# ZnCdTeSe (P3m1): setting the in-plane stress by way of the biaxial strain in the (0001) plane

For ZnCdTeSe (P3m1), where does the in-plane stress hit 0.835 GPa, to within 0.080 GPa, as we vary the biaxial strain in the (0001) plane? We find out with PBEsol in VASP. Now, runs can be done at -1, -0.5, +0.5 and +1 %, but not at any other setting.

First we try +0.5 %. That gives 0.406 GPa. What we have so far is too low. Physics helps here: more stretching needs more tensile stress. Following that, the next setting is +1 %, and it gives 0.799 GPa. So we have hit the target of 0.835 GPa within the tolerance, and it took two runs in total.